At which biaxial strain in the (0001) plane does the volume per atom of AlInP2 (P3m1) reach 21.763 Å³, within 0.080 Å³? We answer this with calculations using SCAN in VASP 6.6.1. Runs are available at -4.5, -3, -1.5 and 0 % and at no other settings.

To begin, we try 0 %. The result is 22.817 Å³.

It helps to recall that stretching a crystal usually gives it more volume. With the value too high, this points us toward -1.5 %, which gives 22.329 Å³.

A linear estimate from the last two runs points to about -3.2 %. The nearest setting available is -3 %, and there the result is 21.813 Å³.

This lies within the tolerance, so we are done.